Screening crystals of space group P4mm by bulk modulus

Which of 14 crystals of space group P4mm has a bulk modulus of 41.59 GPa, within 7.00 GPa? We calculate the bulk modulus with PET-OMat-S in UPET, one candidate at a time.

Earlier calculations give the volume per atom for every candidate, as shown in the following table.

```
candidate,volume per atom (Å³)
TiNb5CN5,10.9
LaCeFe2Ge2,20.1
ZrNiSi2,15.2
CsSrAl7Ge,23.6
CoNiSiGe,12.3
Co3Au5,15.4
MnFe6PdPt2,13.0
BaTiAl4Au4,20.7
Mn3Co3Pt2,13.2
Fe5Ni2Pd2Pt,12.6
TaNbW2,17.1
CoPdSi2,12.9
Hf2V2SiGe,16.3
Ti5Al10Mo,15.8
```

For crystals of space group P4mm, a larger volume per atom has mostly gone together with a lower bulk modulus in earlier results, and this helps us decide which candidate to try.

1. First, we calculate Fe5Ni2Pd2Pt. The result is 148.48 GPa.
2. That is too high. Moving to a larger volume per atom, we take LaCeFe2Ge2, whose volume per atom is 20.1 Å³. Its result is 62.32 GPa.
3. Drawing a straight line through the previous two points, the target should be near a volume per atom of 21.9 Å³. The nearest remaining candidate is BaTiAl4Au4, at 20.7 Å³, which gives 75.50 GPa.
4. Against the rule of thumb, BaTiAl4Au4 took us further from the target. The volume per atom is clearly not the only factor, so the search continues. Since the result is above the target, we look for a larger volume per atom. CsSrAl7Ge, at 23.6 Å³, gives 42.62 GPa.

The search ends here, as this crystal matches what we were looking for.